This search goes through 12 crystals of space group R-3 to find one with a transverse speed of sound of 2.0 km/s, within 0.1 km/s. The transverse speed of sound is calculated with PBEsol in VASP 6.6.1, one candidate at a time. The table below collects the mean nearest-neighbour distance for all candidates, known from earlier calculations.

| candidate | mean nearest-neighbour distance (Å) |
|---|---|
| LiBiCl6 | 2.518 |
| CdSnO3 | 2.095 |
| Si3GeO8 | 1.811 |
| TeSO6 | 1.703 |
| RbAlC2O6 | 1.507 |
| MgTiO3 | 1.901 |
| LiNbCl6 | 2.378 |
| MnZnC2O6 | 1.463 |
| BaSnO3 | 2.185 |
| AlGaF6 | 1.823 |
| ScAlO3 | 1.957 |
| MgCdC2O6 | 1.474 |

For crystals of space group R-3, earlier results show a common pattern: when the mean nearest-neighbour distance is larger, the transverse speed of sound is mostly lower. Let's use that to pick candidates.

As a first try, BaSnO3 gives 2.4 km/s. That is too high, so next is a crystal with a larger mean nearest-neighbour distance: LiNbCl6, at 2.378 Å. It gives 1.9 km/s. Here we have found the crystal we wanted, after two runs.